We search for the share of Si replaced by Sn at which the mean nearest-neighbour distance of Si3Ge3N8 (P-6) reaches 1.82 Å within 0.01 Å, using PBE calculations in GPAW 26.7.0. The available settings are limited to 0, 33.3, 66.7 and 100 %.

A first run at 66.7 % gives a value of 1.86 Å. The value exceeds the target. To find the direction, we run a second calculation at 100 %, which gives 1.92 Å. From a straight line through the two most recent runs, the target lies at roughly 44 %. At 33.3 %, the closest available setting, we find 1.82 Å. The result meets the target of 1.82 Å within the tolerance, so the search stops after three runs.

We summarize all of these runs in the table below, listed in the order in which they ran.

| share replaced (%) | mean nearest-neighbour distance (Å) |
|---|---|
| 66.7 | 1.86 |
| 100 | 1.92 |
| 33.3 | 1.82 |